Calculations with PBE, performed in CP2K, were used to establish at which biaxial strain in the (0001) plane the volume per atom of LiRhO2 (R-3m) came to 9.779 Å³ within a tolerance of 0.020 Å³. Runs were possible only at the following settings: -3, -2, -1 and 0 %.

Starting at 0 %, the calculation gave a value of 9.895 Å³. The current value was too high, and because stretching a crystal usually gives it more volume, the search turned to the side this implied. At -1 % the result was 9.783 Å³. This value satisfied the tolerance set for the target, and the search finished after two runs in total.